The aim of this part of the work was to locate the pressure for which the mean nearest-neighbour distance of Si3Ge (P-4m2) equals 2.321 Å within a tolerance of 0.002 Å. The calculations were carried out with PET-MAD-S 1.6 in UPET 0.3.1. Since runs are possible only at 0, 1.5, 3 and 6 GPa, the answer is restricted to these values.

The first calculation, at 0 GPa, gives 2.371 Å. It is known that pressure usually brings the atoms closer together. As the current result was too high, this pointed to 1.5 GPa as the next setting, and the run there gave 2.357 Å.

From a linear estimate through the previous two runs, the target should lie at about 5.4 GPa. The closest setting that can be used is 6 GPa, and it gives 2.322 Å. The result is thus within the tolerance, and the search concluded after three runs in total.